# Search for a target effective electron mass among crystals of space group P4/nmm

Among 13 crystals of space group P4/nmm, we seek one with an effective electron mass of 0.918 mₑ within 0.030 mₑ. The effective electron mass is calculated for one candidate at a time with PBE in FLEUR. Previously calculated values of the band gap are available for all candidates and are reported in the table that follows.

```
candidate  band gap (eV)
ZrSO                0.79
PbClF               3.45
SrAgSeBr            0.72
LaClO               4.08
PbIF                2.29
SrAgSeCl            1.08
Ag2BrF              0.62
LaIO                3.35
SrAgHSe             1.14
SrHBr               3.83
Ag2HBr              1.20
PbBrF               2.66
BaIF                4.06
```

Earlier results for crystals of space group P4/nmm show that those with a larger band gap mostly also have a larger effective electron mass. This tendency guides the choice of candidates.

We begin with SrAgSeBr, for which the effective electron mass comes out as 0.186 mₑ. This result is too low, so a crystal with a larger band gap is chosen next: LaClO, with a band gap of 4.08 eV. It gives 0.903 mₑ. Accordingly, this is the crystal in question, and the search ends here.